The aim was to find the biaxial strain in the (11-20) plane at which LaFeNi4 (P-6m2) has a density of 8.554 g/cm³, to within 0.020 g/cm³, using PBEsol calculations in VASP 6.6.1. The available runs are restricted to -1.2, 0, +1.2 and +2.4 %, and intermediate settings were not computed.

We started at +2.4 %, which gives 8.354 g/cm³. Given that stretching a crystal usually lowers its density, a value that is too low points toward 0 %, and the run there gave 8.564 g/cm³.

The target, 8.554 g/cm³, is thus reached within the tolerance after two runs, and the search ends. Interpolated between the calculated points, the value would be exactly 8.554 g/cm³ at around +0.11 %.